The question addressed here is what biaxial strain in the (0001) plane gives GaAlP2 (P3m1) a mean nearest-neighbour distance of 2.3149 Å, to within 0.0020 Å. Each step is a calculation with LDA, carried out in CP2K 2026.2. The available settings are limited to -2, -1, 0, +1 and +2 %.

At -1 %, the starting point, the result is 2.3276 Å. The current value is too high, and stretching a crystal usually moves its atoms apart. The search therefore continued with -2 %, which produced 2.3135 Å. The result falls within the tolerance, which completes the search.